So we have 15 crystals that contain sulfur to pick from. Target band gap: 1.44 eV, tolerance 0.07 eV. Calculations are LDA in Quantum ESPRESSO, one crystal at a time. We didn't relax the structures in this step. They'd been relaxed with PBEsol before.

We don't have to calculate the mean atomic mass. It's already known for every candidate:

```
candidate,mean atomic mass (u)
ZnAu2SiS4 (I-4),77.0
Li4Sn2S5O (Cm),36.8
Hg2SeS (P-4m2),128.1
GaInCu2S4 (I-4),55.0
ZnInPS (R3m),60.8
Cd4SeS3 (Pm),78.1
Cd8Te5S3 (P3m1),102.1
SnPbTeS (R3m),121.4
TiWSN (P-6m2),69.4
Mg4Zn2CdHgS8 (Cm),49.8
CdHg2S3 (Cm),101.6
ZrHfS4 (Pc),66.3
PdPtTeS (Pmm2),115.3
CaS (rock salt),36.1
Zn4Se3S (P-43m),66.3
```

Here is a useful trend. Among crystals that contain sulfur, when the mean atomic mass is higher, the band gap is mostly smaller. Earlier results show this. We follow it.

Let's begin with ZrHfS4. We get 0.85 eV.

That's below the target. We go for a lower mean atomic mass: Li4Sn2S5O, with 36.8 u. Result: 1.65 eV.

Linear estimate: a mean atomic mass of about 44.5 u. Closest remaining: Mg4Zn2CdHgS8, at 49.8 u. Value: 1.43 eV.

This crystal fits. The search ends here.